Among 11 films with (010) faces, I looked for one with an ionisation energy of 6.1 eV (within 0.2 eV), calculating candidates one by one with HSE06@PBE in GPAW. Before these calculations, the structures were relaxed with a different method, PBE. From earlier calculations, the band gap is already available for all candidates:

\begin{tabular}{lrrr}
\hline
candidate & crystal structure & film & band gap (eV) \\
\hline
Cd4Te3Se(010) & Cm & 6.9 Å & 2.322 \\
NaBiS2(010) & Fdd2 & 8.8 Å & 1.714 \\
LuTaO4(010) & C2/c & 10.9 Å & 5.561 \\
AlGa2SbP2(010) & – & 12 Å, Sb at the surface & 0.746 \\
Ge2TeS(010) & Cm & 6.0 Å & 1.248 \\
ZrHfO4(010) & Pc & 15.2 Å & 5.178 \\
SiO2(010) & Pna2\_1 & 14.3 Å & 5.622 \\
Ge4SnTe4S(010) & Cm & 4.2 Å & 1.335 \\
AlIn3P4(010) & Cm & 10.3 Å & 1.797 \\
CsRbAu2Se2(010) & Amm2 & 14.3 Å & 2.483 \\
GaAlP2(010) & Pmc2\_1 & 6.7 Å & 2.362 \\
\hline
\end{tabular}

For films with (010) faces, previous results indicate that the band gap and the ionisation energy tend to rise together: where the band gap is larger, the ionisation energy is mostly higher as well. This informs the order of candidates.

Starting with Ge2TeS(010), the result is 5.3 eV.

That is too low, so the next candidate should have a larger band gap: Cd4Te3Se(010), at 2.322 eV. It gave 6.0 eV.

This crystal is accordingly the one that was being looked for, and no further candidates need to be examined.